The task: among 13 crystals that contain hafnium, find one with a formation energy of -0.990 eV/atom, within 0.100 eV/atom. Each candidate takes an r2SCAN calculation in the unnamed plane-wave code, run one after another.

From earlier calculations we already know the volume per atom for each candidate:

```
candidate             volume per atom (Å³)
ZrHfSi2 (P2_1/m)                    17.288
LaHfAlPbO6 (F-43m)                  12.345
HfTi3CN3 (Pm-3m)                    10.239
ZrHfAsC (P3m1)                      16.198
HfTi3N4 (I4/mmm)                    10.098
HfWO5 (Amm2)                        14.095
Zr3HfSi2C2 (Pm)                     14.520
Hf2TaNbGe4 (Pmmm)                   17.657
Ca3HfAs2C (P-6m2)                   24.146
ZrHf3Si4Se2S2 (I4mm)                17.834
Hf3Al3C5 (P6_3/mmc)                 11.877
Hf3WSi8 (Amm2)                      15.628
HfO2 (I4_1/amd)                     14.009
```

In earlier results for crystals that contain hafnium, the formation energy mostly rises with the volume per atom, so a larger volume per atom points to a higher formation energy. This guides our choice.

Candidate one is HfTi3N4, and its formation energy is -1.910 eV/atom. This lies below the target. A crystal with a larger volume per atom comes next, namely LaHfAlPbO6 (12.345 Å³), and the result is -3.114 eV/atom. The rule of thumb fails for LaHfAlPbO6: its result moved away from the target. The volume per atom is not the whole story, so we go on. Since the value is too low, the next candidate has a larger volume per atom: Hf2TaNbGe4 with 17.657 Å³, giving -0.294 eV/atom. Fitting a straight line to the last two points suggests a volume per atom of about 16.346 Å³. The candidate closest to that is ZrHfAsC (16.198 Å³): -0.956 eV/atom. That matches -0.990 eV/atom closely enough, and we have found our crystal.